A target band gap of 0.972 eV for Al2Ga2SbAs3 (Fmm2), within 0.010 eV, is approached by varying the shear strain between [001] and [010], with each run computed using HSE06@PBE in GPAW. The crystal structures had been relaxed beforehand with PBEsol. The accessible settings were limited to 0, +1.8, +3.6 and +5.4 %, and no intermediate values were considered.

The search is started at 0 %, where 1.240 eV is obtained.
The value from the first run at an extreme setting was found to be too high, which left settings on one side only. +1.8 % was taken next and gave 1.196 eV.
The change was in the correct direction yet insufficient. A run further along, at +3.6 %, yields 1.093 eV.
The target is estimated at roughly +5.7 % by a straight line through the last two points. The calculation is performed at the nearest available setting, +5.4 %, giving 0.971 eV.
The target of 0.972 eV is thus met within the tolerance, and no further runs were required.